### Setting the Fermi velocity of SiGe2C (P3m1) through the choice of pressure

The aim is the pressure that brings the Fermi velocity of SiGe2C (P3m1) to 6.852 ×10⁵ m/s, within 0.006 ×10⁵ m/s. Calculations with r2SCAN+rVV10 in VASP 6.6.1 answer this. All crystal structures were relaxed beforehand with rev-vdW-DF2. Calculations are available only at 0, 0.5, 1 and 1.5 GPa.

We start at 1.5 GPa, which gives 6.977 ×10⁵ m/s. The value from the first run, made at an extreme setting, exceeds the target. The search therefore moves to the settings on one side, starting with 0.5 GPa, which gives 6.895 ×10⁵ m/s. A straight line through the last two runs reaches the target at about -0.02 GPa. The nearest available setting, 0 GPa, gives 6.849 ×10⁵ m/s. This is within tolerance of the target, and the search ends.